Among 12 crystals of space group P4/mmm, the aim was to find one whose density is 6.1 g/cm³, give or take 0.4 g/cm³. Each candidate was calculated in turn with PET-OMAD-S, using UPET.

The mean atomic mass of each candidate, which was already available, is shown in the table that follows.

```
candidate,mean atomic mass (u)
SrCaF4,33.9
Cd2TeS,96.1
Sn2Pb2TeSe3,127.0
TiNbAl2,48.7
TaCu2Ir,125.1
Al3Cu,36.1
Sc2CuAg,65.3
YAl2InAs4,69.7
AlCuPt2,120.2
RbLiH2,23.6
Ta3Nb,158.9
Ba2SeS,96.4
```

I chose candidates with one trend in mind: in earlier results for crystals of space group P4/mmm, those with a higher mean atomic mass tend to have a higher density. First up was SrCaF4, at 3.9 g/cm³. The value falls short, which calls for a higher mean atomic mass. TiNbAl2, with 48.7 u, gave 5.0 g/cm³. Drawing a straight line through the two latest results gives about 63.5 u for the mean atomic mass. Sc2CuAg, at 65.3 u, is the nearest of the remaining crystals, and its result was 6.0 g/cm³. This crystal fits the target, so no further candidates needed checking.